For GaBP2 (P3m1), the strain along [0001] under uniaxial stress is sought that gives a volume per atom of 16.35 Å³, with a tolerance of 0.02 Å³. All runs use revPBE in GPAW. The available settings are limited to -2, -1, 0, +1 and +2 %, and each run uses one of these.

Run 1, at -1 %, gives 16.45 Å³. The current result is too high. It is known that stretching a crystal usually gives it more volume, so the search moves to -2 %, where the value is 16.34 Å³. With this result inside the tolerance, the search is concluded.